Calculations with PET-OMAD-S in UPET, done for one candidate at a time, are used to find which of 12 crystals that contain sulfur has a minimum optical phonon frequency of 200.8 cm⁻¹, within 3.0 cm⁻¹. For each candidate, earlier calculations provide the volume per atom:

| candidate | structure | volume per atom (Å³) |
|---|---|---|
| CdHg2S3 | I-4m2 | 25.12 |
| ZnBeS2 | P3m1 | 16.69 |
| KCu4S3 | P4/mmm | 16.76 |
| Cd2SeS | P-4m2 | 26.38 |
| LiNbS2 | P6_3/mmc | 15.38 |
| In2Cu2Se3S | C2 | 23.20 |
| Ba3Se2S | Immm | 34.16 |
| CaPbS2 | R-3m | 24.23 |
| HfCu4S4 | I-42m | 17.64 |
| FeS2 | Pnnm | 13.00 |
| Mg6Te3Se2S | Pm | 28.76 |
| Hg2SeS | P-4m2 | 27.04 |

Guiding the choice is a trend seen in earlier results for crystals that contain sulfur: a larger volume per atom mostly goes with a lower minimum optical phonon frequency.

A first calculation, for Mg6Te3Se2S, yields a minimum optical phonon frequency of 34.3 cm⁻¹. Too low. Moving to a smaller volume per atom, the next choice is FeS2 (13.00 Å³), which yields 199.4 cm⁻¹. That is close enough to 200.8 cm⁻¹, so the search stops after two runs.